This entry documents a search among 10 crystals that contain indium for a phonon-limited resistivity at 300 K of 37.51 μΩ cm (tolerance 2.00 μΩ cm), evaluating candidates individually with PBEsol in the unnamed plane-wave code.

Values of Drude plasma energy from earlier calculations are available for all candidates and are shown here.

| candidate | structure | Drude plasma energy (eV) |
|---|---|---|
| V2In | I4/mmm | 4.07 |
| Zn2InN | R-3m | 5.18 |
| V5In | Cmmm | 3.33 |
| TiIn | Pmma | 3.42 |
| In4NiAg | P4/mmm | 6.94 |
| Ta3In | P4/mmm | 3.76 |
| In3Ir2 | P-3m1 | 5.32 |
| La2InSi | Amm2 | 2.70 |
| In2Ni3Sn | P6/mmm | 5.01 |
| InCu2 | cubic Laves | 6.41 |

For crystals that contain indium, earlier results indicate that Drude plasma energy and phonon-limited resistivity at 300 K mostly move in opposite directions. Candidates with a higher Drude plasma energy are therefore expected to have a lower phonon-limited resistivity at 300 K.

V2In is taken first. Its phonon-limited resistivity at 300 K comes out as 16.16 μΩ cm. Too low, so the search moves to a lower Drude plasma energy. La2InSi, with 2.70 eV, gives 95.36 μΩ cm. A straight line through the last two results puts the target at a Drude plasma energy of about 3.70 eV. Of the remaining candidates, Ta3In comes nearest (3.76 eV) and gives 26.51 μΩ cm. A linear estimate from the last two results places the target near a Drude plasma energy of 3.59 eV. The closest remaining candidate is TiIn, at 3.42 eV, which yields 36.27 μΩ cm. With this result the target of 37.51 μΩ cm is met within the tolerance, and this crystal is therefore the answer.